The runs below seek the pressure at which PtSe2 (CdI2 type) has a mean nearest-neighbour distance of 2.5221 Å, within 0.0004 Å. All of them were carried out with PBE+D3(BJ) in VASP. Because runs are possible only at 0, 0.5, 1 and 2 GPa, any setting outside this list lies beyond what the data set can address.

Starting at 0 GPa, the value obtained is 2.5261 Å. The value so far was too high, and since pressure usually brings the atoms closer together, the search moved to 0.5 GPa, which gave 2.5240 Å. Drawing a straight line through the two most recent results puts the target at about 0.95 GPa. The closest setting that can be used is 1 GPa, which gives 2.5219 Å. With this the search was complete, since the result is within the tolerance.

Each run mentioned in this section appears in the table below, arranged in the order of execution.

| pressure (GPa) | mean nearest-neighbour distance (Å) |
|---|---|
| 0 | 2.5261 |
| 0.5 | 2.5240 |
| 1 | 2.5219 |